**Among crystals of space group Cm: finding a crystal with a given band gap**

Among 11 crystals of space group Cm, we looked for one with a band gap of 2.2 eV, within 0.1 eV. The band gap was calculated with LAK in VASP, candidate by candidate. The geometries came from an earlier relaxation with PBE. For each candidate, the mean atomic mass was known in advance. The table gives it.

```
candidate	mean atomic mass (u)
LuAlGa2O6	43.7
CuSn5O6	62.8
Sc2AlInO6	32.8
YScN2	40.5
ScAl2GaIn2N6	40.2
Al2InSbAs2	73.4
Ga3In3Sb5P	99.5
Zn3CdO4	46.6
Ge4Sn3C3	68.3
ZnCdSn2O6	51.1
GaIn3O6	51.0
```

We relied on a trend seen in crystals of space group Cm. Where the mean atomic mass was higher, the band gap was mostly smaller. The next candidate was picked on that basis.

The first candidate was Al2InSbAs2. Its band gap came out as 1.4 eV. Below the target. A crystal with a lower mean atomic mass was needed. We took Ge4Sn3C3 (68.3 u), which gave 0.0 eV. The result for Ge4Sn3C3 moved away from the target. This went against the rule of thumb. So mean atomic mass was not all that counted. The search went on. To raise the result, the next crystal has a lower mean atomic mass: ScAl2GaIn2N6, at 40.2 u. Its calculation gives 2.2 eV. This crystal met the target of 2.2 eV. The search ended.